Here's the question. We have 12 crystals that contain zinc. Which one has a density of 3.5 g/cm³, within 0.1 g/cm³? We calculate the density with PBE in VASP, one candidate at a time.

We don't have to calculate the mean atomic mass. It's already known for every candidate:

| candidate | structure | mean atomic mass (u) |
|---|---|---|
| MgZnSe2 | P4/mmm | 62 |
| ZnPbSeS | P3m1 | 96 |
| Mg3Zn2CdO6 | Pm | 34 |
| LiZnPS4 | I-4 | 33 |
| MgZnCd3Te4Se | C222 | 102 |
| Nb6ZnNi | Pm-3 | 85 |
| Zn3HgO4 | P3m1 | 58 |
| ZnBeSe2 | P3m1 | 58 |
| ZnCdHg3Te4Se | Cm | 137 |
| ZnAlGa2 | Amm2 | 58 |
| Zn5Te3Se2 | I-4m2 | 87 |
| CaZnCr4S8 | F-43m | 41 |

Here is a useful trend. Among crystals that contain zinc, when the mean atomic mass is higher, the density is mostly higher too. Earlier results show this. We follow it.

Start with Zn3HgO4. It comes out at 7.0 g/cm³. The value is too high, so we move to a lower mean atomic mass. We take LiZnPS4 (33 u) and get 2.5 g/cm³. The straight line through the last two results hits the target near 39 u in mean atomic mass. Of the crystals left, CaZnCr4S8 is nearest, with 41 u. It comes out at 3.5 g/cm³. That matches 3.5 g/cm³. This is the one. It took three runs.